Determination of the pressure that yields a target band gap in InP (zinc blende)

This section determines the pressure at which the band gap of InP (zinc blende) equals 0.97 eV to within 0.02 eV, using PBE calculations in FLEUR MaX-R8.1. The crystal structures used here had previously been relaxed with PBEsol. Runs can be performed at 0, 2, 4 and 6 GPa and at no other settings.

The search begins at 0 GPa, where the value is 0.68 eV. The search began at an extreme of the available settings. The value obtained there was too low, which leaves only settings on one side. Of these, 2 GPa is taken next and gives 0.83 eV. From a linear estimate based on the last two runs, the target lies at about 3.9 GPa. The next run is therefore made at 4 GPa, the nearest available setting, and gives 0.96 eV. The target, 0.97 eV, is thus reached within the tolerance after three runs.